Sought: a crystal among 11 crystals of space group Fm-3m that contain oxygen whose maximum atomic spin moment is 1.793 μB, within 0.060 μB. The maximum atomic spin moment is obtained with LAK in VASP 6.6.1, for one candidate at a time.

Values of the volume per atom from earlier calculations are given below for all candidates.

| candidate | volume per atom (Å³) |
|---|---|
| NaNdZr2O6 | 14.3 |
| Sr2ZrFeO6 | 12.5 |
| La2AlRuO6 | 12.0 |
| Ba2NiMoO6 | 13.5 |
| Sr2FeSnO6 | 12.6 |
| Sr2HfFeO6 | 12.4 |
| Ba2WMoO6 | 14.0 |
| SrCaRu2O6 | 12.5 |
| Sr2RuBiO6 | 15.0 |
| Sr2YFeO6 | 13.3 |
| Sr2LuFeO6 | 13.0 |

A trend known from earlier results for crystals of space group Fm-3m that contain oxygen was used: a larger volume per atom mostly goes with a larger maximum atomic spin moment.

First, Sr2YFeO6 is calculated, giving a maximum atomic spin moment of 2.751 μB. With the result too high, La2AlRuO6 is taken next, as its volume per atom of 12.0 Å³ is smaller. It gives 0.734 μB. A straight line through the last two results puts the target at a volume per atom of about 12.7 Å³. Of the remaining candidates, Sr2FeSnO6 comes closest with 12.6 Å³, and it gives 3.624 μB. A straight line through the last two results puts the target at a volume per atom of about 12.2 Å³. Of the remaining candidates, Sr2HfFeO6 comes closest (12.4 Å³), and it gives 1.793 μB. The target of 1.793 μB is matched within the tolerance by this crystal, and the search was closed after four runs.